A search of crystals of space group P3m1 by maximum zone-centre phonon frequency without LO shift

Which of 17 crystals of space group P3m1 has a maximum zone-centre phonon frequency without LO shift of 464.92 cm⁻¹, within 20.00 cm⁻¹? To find out, I calculated the maximum zone-centre phonon frequency without LO shift for one candidate at a time. I used PET-MAD-S 1.6 in UPET.

The table below lists the volume per atom of each candidate. These values come from earlier calculations.

```
candidate      volume per atom (Å³)
Ge3Sn                        26.136
MgZn2Cd3S6                   22.928
Sc3AlIn2N6                   14.105
LaYO3                        14.983
GaIn2BiP2                    27.596
Si3Ge2Sn                     23.188
AlGa2InSb4                   30.546
Si5PbC6                      11.603
K3BiSbCl9                    32.689
Na2InBr2Cl                   28.049
Zn6Se5S                      22.236
Ga3As2N                      18.795
AlGaIn2Sb4                   32.057
MgPb2SeS2                    24.572
Hg3TeSe2                     31.674
TiWC                         12.447
Y3ScGa4In4N12                11.860
```

The choice of candidate follows earlier results. For crystals of space group P3m1, the maximum zone-centre phonon frequency without LO shift mostly falls as the volume per atom rises. The search begins with Zn6Se5S. Its maximum zone-centre phonon frequency without LO shift is 315.34 cm⁻¹. This result is too low. So the next candidate should have a smaller volume per atom. I chose LaYO3, with a volume per atom of 14.983 Å³. It gives 483.07 cm⁻¹. This crystal meets the target. No further candidates need to be checked.